At which biaxial strain in the (001) plane does the volume per atom of Pb4TeSe2S (C2/m) come to 29.748 Å³, to within 0.060 Å³? This question is addressed through r2SCAN calculations carried out in VASP. Runs are possible at -1.5, -0.75, 0, +0.75 and +1.5 % and at no other settings.

The initial run was made at 0 % and produced 30.004 Å³. It is established that stretching a crystal usually gives it more volume. Given that the value so far is too high, the next setting to examine is −0.75 %, and its result is 29.731 Å³. The result is within the tolerance, so no further runs are required.